Among 14 crystals of four elements, the one with a band gap of 3.800 eV, within 0.200 eV, was sought by calculating one candidate after another with HSE06 in the unnamed code.

Known from earlier work, the mean nearest-neighbour distance of each candidate appears in the table below.

```
candidate	structure	mean nearest-neighbour distance (Å)
ZnBeTeSe	Pmm2	2.3835
Pb6Te3SeS2	Pmmm	3.1326
ScGaB2O6	R-3	1.5111
TiNbAl12W2	Pmmm	2.6804
BaZrAl2O6	R32	1.9903
BaSrTi2O6	Pmm2	2.0451
ScAlGa2O6	C2/m	1.8501
CuAuPd4Sn2	Pmmm	2.7849
Sc4AlInN6	Cmmm	2.1626
Li2TaNbO6	R3	1.9206
Mg2ZnCdO4	P3m1	1.9925
BaTiAl2O6	R32	1.9043
CoPtSiGe	Pmc2_1	2.3346
Na2TaNbO6	R3	2.0037
```

Since earlier results for crystals of four elements mostly pair a larger mean nearest-neighbour distance with a smaller band gap, candidates were chosen with this in mind.

1. The first candidate is Na2TaNbO6, whose band gap comes out as 4.260 eV.
2. Being too high, the result leads to BaSrTi2O6, a candidate with a larger mean nearest-neighbour distance of 2.0451 Å. Its calculation gives 3.676 eV.

The value is close enough to 3.800 eV to identify this crystal as the one sought, after two runs.